We seek the pressure for which the mean nearest-neighbour distance of RbPbI2Br (P4/mmm) equals 3.195 Å within 0.006 Å. The calculations are done with PBE+D3 using CP2K 2026.2. Only the settings 0, 1, 2 and 3 GPa were available for the runs.

We begin at 0 GPa. The result is 3.316 Å. The value obtained so far is too high. Since pressure usually brings the atoms closer together, the search moves to 2 GPa. This run gives 3.226 Å. The last two runs suggest, on a straight line, a setting of about 2.7 GPa. The closest available choice is 3 GPa, which gives 3.192 Å. The result is within the tolerance. No further runs are needed.

The table below lists all runs described above, in the order in which they were made.

```
pressure (GPa)  mean nearest-neighbour distance (Å)
0                                             3.316
2                                             3.226
3                                             3.192
```